### Exercise: tuning the shortest interatomic distance of KTaO3 (cubic perovskite) through the uniaxial strain along z

The shortest interatomic distance of KTaO3 (cubic perovskite) depends on the uniaxial strain along z. We look for the uniaxial strain along z at which it equals 1.953 Å, within 0.003 Å. All runs use LDA in the unnamed code. The calculations are limited to the settings -3, -2.4, -1.8, -1.2, -0.6 and 0 %.

The first run is at 0 %. It gives 1.976 Å. We have a value that is too high. It is known that stretching a crystal usually moves its atoms apart. That points the search toward -1.8 %. With -1.8 % we obtain 1.940 Å. We draw a straight line through the last two results. It meets the target near -1.15 %. We run at -1.2 %, the closest setting, and get 1.952 Å. The tolerance is met. The search took three runs.